# Finding the pressure at which MgSnTe2 (P-6m2) reaches a chosen lattice parameter a

Calculations with LDA in SIESTA are used to find out which pressure brings the lattice parameter a of MgSnTe2 (P-6m2) to 4.4840 Å, to within 0.0100 Å. Calculations can only be carried out at the following settings: 0, 1, 2 and 4 GPa.

The first run, at 2 GPa, gives 4.3643 Å. At this stage the value is too low. Since pressure usually shortens the lattice parameters, the search moved to 0 GPa, and the calculation there gave 4.4823 Å. With this value inside the tolerance, the search is finished.